Searching selenium-doped crystals that contain phosphorus for a target substitution energy

Among 11 selenium-doped crystals that contain phosphorus, we look for a substitution energy of -0.8 eV within 0.1 eV, computing each candidate with MACE-MPA-0 in MACE 0.3.16. The following table gives the distance to the site's neighbours of the candidates, as obtained in earlier calculations.

| candidate | crystal structure | defect | mean distance to neighbours (Å) |
|---|---|---|---|
| Al2PN | R-3m | Se-doped, cell of 28 atoms | 2.650 |
| GaIn4SbP4 | R3m | Se-doped, cell of 30 atoms | 2.724 |
| Li2Fe2AsP | P4mm | Se-doped, cell of 24 atoms | 2.367 |
| LiFeP | P4/nmm | Se-doped, cell of 24 atoms | 2.344 |
| Na2CuP | Cmcm | Se-doped, cell of 32 atoms | 2.405 |
| In2SbP | R3m | Se-doped, cell of 28 atoms | 2.771 |
| Al4AsP3 | P-4m2 | Se-doped, +1.5% biaxial strain in the (001) plane, cell of 32 atoms | 2.560 |
| Al4GaAs4P | R3m | Se-doped, cell of 40 atoms | 2.569 |
| Ga3As2P | P3m1 | Se-doped, +0.5% biaxial strain in the (0001) plane, cell of 24 atoms | 2.592 |
| NbAsP | C2/m | Se-doped, cell of 36 atoms | 2.322 |
| Ga2InAsP2 | Imm2 | Se-doped, cell of 30 atoms | 2.652 |

Among selenium-doped crystals that contain phosphorus, a larger distance to the site's neighbours has mostly gone together with a lower substitution energy in earlier results, and the search makes use of this.

We begin with Se-doped Al4GaAs4P and find -0.3 eV. Too high. Next comes Se-doped In2SbP, with a larger distance to the site's neighbours of 2.771 Å. We obtain -0.7 eV. The value meets the target of -0.8 eV within the tolerance, so this crystal is the one we want.